## A crystal among crystals of space group P4/mmm that contain nickel with the target elastic constant C13

My goal was to find, among 8 crystals of space group P4/mmm that contain nickel, one whose elastic constant C13 comes to 161.0 GPa within 3.0 GPa. I ran LDA calculations in VASP for one candidate at a time.

Here is the formation energy for each candidate, taken from earlier calculations:

| candidate | formation energy (eV/atom) |
|---|---|
| Mn2FeNi | −0.028 |
| NiIr3 | 0.023 |
| NiW | 0.030 |
| FeCo2Ni | −0.007 |
| FeNiPt2 | −0.140 |
| Ga2NiRu | −0.402 |
| MnZn2Ni | −0.035 |
| Fe3Co2Ni | 0.075 |

Earlier results for crystals of space group P4/mmm that contain nickel show that those with a higher formation energy mostly have a higher elastic constant C13, so I used that to guide my choice.

I started with NiIr3, whose elastic constant C13 came out at 267.1 GPa.

The result exceeded the target, and a candidate with a lower formation energy was chosen, Ga2NiRu at −0.402 eV/atom. This gave 160.2 GPa.

So this is the crystal I was looking for, and I stopped after two runs.